### Dependence of the density of states near the Fermi level of YGa2 (P6/mmm) on thickness of a film with (11-20) faces

This section determines, by r2SCAN calculations in GPAW 26.7.0, the thickness of a film with (11-20) faces that brings the density of states near the Fermi level of YGa2 (P6/mmm) to 0.54 states/eV per atom within 0.01 states/eV per atom. Before the calculations reported here, each structure was relaxed using PBE. Only the settings 6.3, 8.5, 10.6 and 12.7 Å can be computed.

Run 1: at 8.5 Å, result 0.65 states/eV per atom. This is too high. A single run does not show the direction of change, so a second run is made at 10.6 Å, giving 0.59 states/eV per atom.

The last step fell short of the target. A run further along, at 12.7 Å, yields 0.54 states/eV per atom. With this result the target of 0.54 states/eV per atom is reached within the tolerance, and the search stops.